At which biaxial strain in the (0001) plane does the band gap of LuYO3 (P3m1) come to 4.767 eV, within 0.006 eV? Runs with SCAN in VASP were made to find out. Before these calculations, the structures had been relaxed with r2SCAN. The set of settings was fixed in advance at -3, -2, -1 and 0 %, so runs could be made at these values only.

The run at 0 % came first and gave 4.690 eV. After the first run at an extreme setting gave a value that was too low, the search was limited to settings on one side. The result for -2 % was 4.770 eV. With this the target was reached within the tolerance. The search took two runs in total.